Tuning the strain normal to the plane of Nb3Si (Pm-3n) by biaxial strain in the (111) plane

At which biaxial strain in the (111) plane does the strain normal to the plane of Nb3Si (Pm-3n) equal -1.32 %, within 0.20 %? r2SCAN calculations in VASP are used to answer this. Runs are available at -2.4, -1.2, +1.2 and +2.4 % and at no intermediate or further settings.

Starting at -1.2 %, the calculated value is 1.20 %. Because a crystal that is stretched in a plane usually gets thinner across it, a value that is too high indicates which side to search. The next setting was +2.4 %, and the result was -2.37 %. Drawing a straight line through the last two points puts the target near +1.3 %. The run at +1.2 %, the nearest available setting, gives -1.19 %. The result is within the tolerance, which ends the search. In total, three runs were needed.

The runs described above are listed in the following table in order of execution.

| strain (%) | normal strain (%) |
|---|---|
| -1.2 | 1.20 |
| 2.4 | -2.37 |
| 1.2 | -1.19 |